At which share of In replaced by Mg does LaInAg2 (Heusler) attain a density of 7.123 g/cm³, within 0.080 g/cm³? The question was addressed by a series of PET-MAD-S 1.6 calculations in UPET. Of all conceivable settings, runs are possible only at 0, 25, 50, 75 and 100 %.

The search was started at 50 %, where a value of 7.504 g/cm³ was obtained. Being above the target, this value calls for a second run to show which way to go. At 100 %, 6.677 g/cm³ was obtained.

A straight line through the last two runs reaches the target at about 73 %. The nearest available setting, 75 %, gave 7.082 g/cm³. The target of 7.123 g/cm³ is thereby met within the tolerance, and the search was stopped.